**Search for a prescribed elastic constant C33 among crystals of four elements**

The target is an elastic constant C33 of 94 GPa within 10 GPa. Candidates are 12 crystals of four elements, calculated successively with RPBE in SIESTA. Each candidate's mean nearest-neighbour distance, taken from earlier calculations, is listed in the table.

```
candidate           mean nearest-neighbour distance (Å)
MgHgTeSe (R3m)                                   2.7226
GaInCu2O4 (P-3m1)                                1.9595
AlGaInP3 (P3m1)                                  2.4324
TaNbAg2O6 (R3)                                   2.0588
Cs2TaNbO6 (P4/mmm)                               2.2545
Ba6NaLiN2 (P-6m2)                                3.0281
Na2TaNbO6 (P4/mmm)                               2.1630
MgAlHC (P4/mmm)                                  2.1651
BeCdSeS (P3m1)                                   2.3433
ScGaCu2O4 (P-3m1)                                1.9420
MgZnSeS (R3m)                                    2.4498
YPbPS (P4/mmm)                                   2.9375
```

The choice is guided by earlier results for crystals of four elements: those with a larger mean nearest-neighbour distance mostly have a lower elastic constant C33.

First, BeCdSeS is calculated: 146 GPa.

Since the value lies above the target, we turn to MgZnSeS, whose mean nearest-neighbour distance is larger at 2.4498 Å. It gives 92 GPa.

With this result, the crystal matching 94 GPa is found.